This section determines the biaxial strain in the (001) plane at which Ag2AuPd (Pmm2) has a volume per atom of 16.770 Å³, within 0.030 Å³, using PET-MAD-S 1.6 in UPET 0.3.1. Only the following settings are available for the runs: -3, -2, -1 and 0 %.

With the first setting, 0 %, the value is 16.823 Å³.

So far the value is too high. Since stretching a crystal usually gives it more volume, the next setting lies on the side that corrects this, and -1 % gives 16.671 Å³.

Here no available setting meets the tolerance. The target of 16.770 Å³ falls between the results for the adjacent settings -1 % and 0 %. The closest result is 16.823 Å³, from 0 %. On a straight line between the two, the target would lie at about -0.3 %.